Thickness of a film with (100) faces and the density of states near the Fermi level of MoAs2 (C2/m)

The task is to find the thickness of a film with (100) faces that brings the density of states near the Fermi level of MoAs2 (C2/m) to 0.651 states/eV per atom. A deviation of up to 0.006 states/eV per atom is accepted. We use PBEsol in GPAW. The calculations can be done at 4, 7.9, 11.9 and 15.8 Å only.

A first run at 11.9 Å gives 0.588 states/eV per atom. This lies below the target. To learn which way to go, a second run follows at 4 Å. It yields 0.669 states/eV per atom. The results at 4 Å and 11.9 Å lie on either side of the target. The next setting, 7.9 Å, lies between them. It gives 0.653 states/eV per atom. The value falls within the tolerance. The search took three runs in all.